# Screening of crystals of four elements for a target shear modulus

We sought, among 12 crystals of four elements, a crystal with a shear modulus of 98.07 GPa, within 4.00 GPa. The shear modulus was calculated for one candidate at a time with PBEsol in VASP.

The table below gives the volume per atom of each candidate, taken from earlier calculations.

```
candidate           volume per atom (Å³)
GeSnTeSe (R3m)                      26.4
AlGaSbAs (Cm)                       25.8
ZrHfTi2N4 (Pmm2)                    10.5
SrHf2PbO6 (Fm-3m)                   13.8
Al2GaInSe6 (R3)                     21.8
Cd2HgTe2Se (I-4m2)                  32.3
TiAlNiRu (P4mm)                     13.1
Al4CoRh2Ru (P4mm)                   12.7
MgSnPbSe3 (P3m1)                    25.2
K2NaRhF6 (Fm-3m)                    14.5
Sr2CuAuO4 (C2/m)                    14.8
Y2SiGeO7 (Cm)                       13.5
```

For crystals of four elements, earlier calculations indicate that the shear modulus is mostly lower where the volume per atom is larger. This relation informed the order in which candidates were examined. The calculation for GeSnTeSe, the first candidate, gives 29.77 GPa. As the result falls short of the target, we turned to Sr2CuAuO4, whose volume per atom is smaller (14.8 Å³). The calculated value is 33.82 GPa. Being below the target, this result points to a smaller volume per atom. Al4CoRh2Ru, with 12.7 Å³, was therefore calculated next and gives 121.33 GPa. The last two results, connected by a straight line, point to a volume per atom of around 13.3 Å³. Of those remaining, Y2SiGeO7 lies nearest at 13.5 Å³ and yields 51.80 GPa. The result is under the target, so we moved to TiAlNiRu, a crystal with a smaller volume per atom (13.1 Å³). Its value is 96.94 GPa. Its value matches the target of 98.07 GPa within the tolerance, so this is the crystal being looked for.